Using the unnamed code with r2SCAN+rVV10, we search for the strain along [001] under uniaxial stress at which the density of Ba2ZrTiO6 (P4/mmm) equals 6.103 g/cm³ within 0.005 g/cm³. Calculations are possible at 0, +1, +2 and +3 %, but not at any setting in between.

Starting at 0 %, we obtain 6.167 g/cm³. At this stage the value is too high. We know that stretching a crystal usually lowers its density, so we move to +2 % and obtain 6.100 g/cm³. The target of 6.103 g/cm³ is met within the tolerance, and the search ends here. Interpolated between the runs, the value of exactly 6.103 g/cm³ lies at about +1.91 %.